The aim here is to find at which share of Ge replaced by As the distance to the site's neighbours of Si3Ge2C (Cm) comes to 2.393 Å, within 0.002 Å. I answer this with r2SCAN calculations in the unnamed plane-wave code. Calculations can be carried out only at the following settings: 0, 8.33, 12.5 and 25 %.

I began at 8.33 % and obtained 2.390 Å. With the result below the target and no direction yet known, I tried 12.5 % next, which gave 2.394 Å. With this value inside the tolerance, I stopped the search after two runs in total. Interpolating between the runs, exactly 2.393 Å would be reached at about 11.46 %.